## Search among crystals of space group P6_3/mmc for a target width of the top valence band

To find which of 8 crystals of space group P6_3/mmc reaches a width of the top valence band of 1.7 eV within 0.1 eV, the width of the top valence band is calculated for one candidate after another with PBE+D3(BJ) in the unnamed plane-wave code.

The shortest interatomic distance of each candidate is known from previous calculations:

\begin{tabular}{lr}
\hline
candidate & shortest distance (Å) \\
\hline
MoTe2 & 2.716 \\
WS2 & 2.407 \\
InSe & 2.660 \\
BN & 1.447 \\
GaS & 2.341 \\
GaSe & 2.444 \\
WSe2 & 2.534 \\
MoS2 & 2.398 \\
\hline
\end{tabular}

The choice follows a trend seen in earlier results for crystals of space group P6_3/mmc: where the shortest interatomic distance is larger, the width of the top valence band is mostly smaller. Starting with MoTe2 gives a width of the top valence band of 1.0 eV. Since the value is below the target, a candidate with a smaller shortest interatomic distance follows: GaS, at 2.341 Å. Result: 2.0 eV. The straight line through the last two results reaches the target at a shortest interatomic distance of about 2.454 Å, and GaSe (2.444 Å) is closest among those left. It gives 2.2 eV. Against expectation, GaSe moved the result away from the target. The shortest interatomic distance is a rough guide only. To bring the value down, InSe is taken next, with a larger shortest interatomic distance of 2.660 Å. It gives 1.7 eV. The target value 1.7 eV is met by this crystal, and the search stops.